**Selecting a crystal from crystals of three elements by its shear modulus**

Which of 10 crystals of three elements has a shear modulus of 21.74 GPa, within 4.00 GPa? We calculate the shear modulus one candidate at a time with PET-MAD-S 1.6 in UPET.

Earlier calculations provide the mean nearest-neighbour distance for every candidate, as summarised below.

```
candidate              mean nearest-neighbour distance (Å)
HfMoC (P31m)                                          2.17
ZrPdSn (half-Heusler)                                 2.75
Zn4TeSe3 (Cm)                                         2.48
TaMoN2 (P-3m1)                                        2.20
ZnCdTe2 (P3m1)                                        2.70
ScAgS2 (P-42_1m)                                      2.55
ScInN2 (Pna2_1)                                       2.12
MgHfZn4 (F-43m)                                       2.71
Ti2AlAg (P3m1)                                        2.81
Li2BrCl (P4/mmm)                                      2.65
```

Among crystals of three elements, a larger mean nearest-neighbour distance has mostly gone with a lower shear modulus in earlier results, which helped direct the search.

Starting with HfMoC, the calculated shear modulus is 111.50 GPa. This is too high, so a crystal with a larger mean nearest-neighbour distance comes next: Li2BrCl, whose mean nearest-neighbour distance is 2.65 Å. It gives 20.25 GPa. Its value matches the target of 21.74 GPa within the tolerance, so this crystal is the one the search was looking for.